The question for Mo4Se3S5 (P3m1) is this: at which biaxial strain in the (0001) plane does its band gap come to 1.12 eV, within 0.01 eV? Calculations with HSE06@PBE in GPAW will tell us. All crystal structures had first been relaxed with PBE+D3(BJ), and the calculations were then carried out on those structures. In answering this, we are restricted to the settings at which a run can be made, namely -1, 0, +1 and +2 %.

Starting at 0 %, we obtain 1.09 eV. Since the result is too low and one point does not reveal the direction, we try +2 % next and obtain 0.69 eV. Since the last step took us away from the target, we try -1 %, on the opposite side, where the calculation gives 1.12 eV. The result therefore lies close enough to the target of 1.12 eV, and we stop after three runs.